At which biaxial strain in the (001) plane does the volume per atom of CaSe (rock salt) reach 25.3 Å³, within 0.1 Å³? This was determined by PBEsol calculations in Quantum ESPRESSO. The available settings are limited to -3, -2, -1 and 0 %.

At -1 %, the initial calculation yields 24.8 Å³. So far the value is too low. It is known that stretching a crystal usually gives it more volume. The search therefore continues with 0 %, and the result is 25.2 Å³. This result is close enough to the target, within the stated tolerance, and the search ends at this point.